This brief records a search for the pressure that brings the lattice parameter b of GaB7N8 (Imm2) to 26.328 Å, to within 0.050 Å, using r2SCAN+D4 as implemented in VASP. Only the settings 0, 0.5, 1 and 1.5 GPa are accessible to the calculations.

A first calculation is made at 1.5 GPa, with the result 25.687 Å. At this stage the result is too low. It is known that pressure usually shortens the lattice parameters. The search therefore moves to 1 GPa, where the value is 25.980 Å. On a linear estimate from the last two runs, about 0.41 GPa is required. The run at 0.5 GPa, closest to this, gives 26.304 Å. The target is thereby reached within the tolerance, which ends the search after a total of three runs.

All runs are summarised in the following table in chronological order.

```
pressure (GPa)	b (Å)
1.5	25.687
1	25.980
0.5	26.304
```